**A target Young's modulus and where to find it among crystals of space group Pmmm**

The task is to find, among 9 crystals of space group Pmmm, one with a Young's modulus of 259 GPa (within 5 GPa). Candidates are calculated one by one using r2SCAN in the unnamed code.

Earlier calculations give the mean nearest-neighbour distance for each candidate:

```
candidate    mean nearest-neighbour distance (Å)
Al4NiPtIrRu                                 2.54
Ta3AgPtW3                                   2.77
TiCu2Mo                                     2.59
BaSrHfTiO6                                  2.16
Ti2AlGa                                     2.78
Ti2GeSnO8                                   1.94
TiVSi2                                      2.55
Al4NiPt2Ru                                  2.56
Al4NiIr2Ru                                  2.55
```

The choice is guided by earlier results for crystals of space group Pmmm. There, crystals with a larger mean nearest-neighbour distance mostly had a lower Young's modulus.

The search opens with TiVSi2, whose Young's modulus is 171 GPa.

Since the result is too low, we turn to Ti2GeSnO8, which has a smaller mean nearest-neighbour distance (1.94 Å). It gives 301 GPa.

The linear estimate is a mean nearest-neighbour distance of about 2.14 Å. BaSrHfTiO6, whose mean nearest-neighbour distance is 2.16 Å, comes nearest and gives 275 GPa.

The last result sits above the target. Next comes Al4NiPtIrRu, with its larger mean nearest-neighbour distance of 2.54 Å, and it gives 261 GPa.

That matches 259 GPa within the tolerance, so this is our crystal.